At what strain along [0001] under uniaxial stress does the mean nearest-neighbour distance of Sn3N4 (P6_3/m) reach 2.0417 Å, within 0.0009 Å? We answer this with PET-MAD-S 1.6 calculations in UPET 0.3.1. Runs are limited to -3, -1.5, 0, +1.5 and +3 %, and no intermediate settings are available.

We begin at 0 %, which gives 2.0341 Å. So far the value is too low. It is known that stretching a crystal usually moves its atoms apart. The search therefore moves to +3 %, which gives 2.0418 Å. The target value is thus reached within the tolerance, and the search ends at this point. Between the runs, the value 2.0417 Å itself would correspond to roughly +2.96 %.